This entry records a search for the pressure at which LiI (rock salt) has a shear modulus of 19.78 GPa, to within 0.60 GPa. All runs use PET-OMAD-S in UPET. Only the settings 0, 1.5, 3 and 6 GPa were available for the calculations.

Starting at 0 GPa, the calculation yielded 14.98 GPa. Since the first run already sat at the end of the range and fell short of the target, the only settings left to test are on the opposite side. Setting 3 GPa was taken next and gave 21.18 GPa. The runs at 0 GPa and 3 GPa fall on either side of the target. The next calculation, at 1.5 GPa, gave 18.34 GPa. The target of 19.78 GPa is bracketed by the results for 1.5 GPa and 3 GPa, which are neighbours among the available settings. Both miss the tolerance, so no setting is accepted. The result for 3 GPa is the closest, at 21.18 GPa. By linear interpolation the target would be reached at about 2.3 GPa.